Which of these 10 point defects in crystals that contain cobalt has a substitution energy of 1.1 eV, within 0.1 eV? We find out by calculating one candidate after another with r2SCAN+rVV10 in the unnamed plane-wave code.

The table lists the change in volume per atom of every candidate, taken from earlier calculations.

```
candidate  crystal structure                      defect  change in volume (%)
Hf4Co7Ge6              Im-3m  Ni-doped, cell of 34 atoms                  0.42
V7Co                   Im-3m  Mo-doped, cell of 32 atoms                  0.58
Ti4Co7Ge6              Im-3m  Sn-doped, cell of 34 atoms                  1.61
Co3W                P6_3/mmc  Nb-doped, cell of 24 atoms                  0.25
TaAlCoRu                P4mm  Ni-doped, cell of 32 atoms                 -0.65
CoH2O2                  C2/m  Ag-doped, cell of 30 atoms                  3.77
CoSi                   P2_13  Mn-doped, cell of 32 atoms                  1.55
AlCo2Si2               P-3m1  Ge-doped, cell of 45 atoms                  0.50
CoPdO2                  R-3m  Al-doped, cell of 28 atoms                  0.15
Al3CoNi2               P-3m1  Sn-doped, cell of 36 atoms                  1.77
```

In earlier results for point defects in crystals that contain cobalt, change in volume per atom and substitution energy mostly rise together: a larger change in volume per atom, a higher substitution energy. That tells us where to look.

Mo-doped V7Co first. Its substitution energy is -0.3 eV. Since that is too low, we pick a crystal with a larger change in volume per atom, namely Sn-doped Ti4Co7Ge6 at 1.61 %. It gives 1.2 eV. This crystal meets the condition, and the search ends here.